Screening crystals of space group Cmmm that contain aluminium for a target Fermi velocity

Which of 10 crystals of space group Cmmm that contain aluminium has a Fermi velocity of 4.0 ×10⁵ m/s, within 0.3 ×10⁵ m/s? We calculate the Fermi velocity for one candidate at a time with PBEsol in Quantum ESPRESSO. The following table gives the known volume per atom of the candidates. All values are from earlier calculations.

| candidate | volume per atom (Å³) |
|---|---|
| TaAl3 | 16.1 |
| NbAl3 | 16.1 |
| MgAl3 | 17.5 |
| AlAu | 16.5 |
| VAl | 13.8 |
| AlCo2Mo | 12.1 |
| AlW | 15.1 |
| Al3Cu | 14.7 |
| TaAl | 16.3 |
| Al3Ag | 16.3 |

Among crystals of space group Cmmm that contain aluminium, a larger volume per atom mostly goes with a higher Fermi velocity. Earlier results show this, and the search uses it.

The search begins with Al3Cu, which gives 10.3 ×10⁵ m/s. Above the target, so we move to a smaller volume per atom. AlCo2Mo has 12.1 Å³ and gives 2.8 ×10⁵ m/s. The result is below the target. Next is VAl, whose volume per atom is larger, at 13.8 Å³. It gives 3.8 ×10⁵ m/s. This is the one that was looked for. The search stops after three runs.